### A wanted surface energy among films with (110) faces that contain tin: work so far

The task is to find, among 10 films with (110) faces that contain tin, a crystal whose surface energy is 0.433 J/m² to within 0.040 J/m². Each candidate is calculated separately using UPET 0.3.1 with PET-MAD-S 1.6. Earlier calculations already provide the mean nearest-neighbour distance of each candidate. I list these values here.

```
candidate      crystal structure    film  mean nearest-neighbour distance (Å)
HfSnS4(110)                 Imma  10.3 Å                                 2.49
IrSnSe(110)               P2_1/c   8.6 Å                                 2.48
ZnCuSn(110)                 Fmmm   4.5 Å                                 2.49
ZnSnSb2(110)               I-42d   8.9 Å                                 2.68
AgSn2(110)                I4/mmm   4.6 Å                                 2.86
LiMgSn(110)         half-Heusler  11.2 Å                                 2.81
InAuSn(110)                 I4mm   9.3 Å                                 2.81
CdSn4Se5(110)               I4/m  13.2 Å                                 2.73
GaSnTe2(110)              P4/mmm  15.2 Å                                 2.97
ZnIrRuSn(110)               P4mm   6.6 Å                                 2.62
```

Earlier results for films with (110) faces that contain tin indicate that the surface energy tends to be lower when the mean nearest-neighbour distance is larger, so I chose candidates with this in mind.

Starting with ZnIrRuSn(110), I get 1.523 J/m² for the surface energy. Since the result is too high, I moved to AgSn2(110), whose mean nearest-neighbour distance is larger at 2.86 Å. The result is 0.409 J/m². With this result, I have found the crystal I was looking for, after two runs.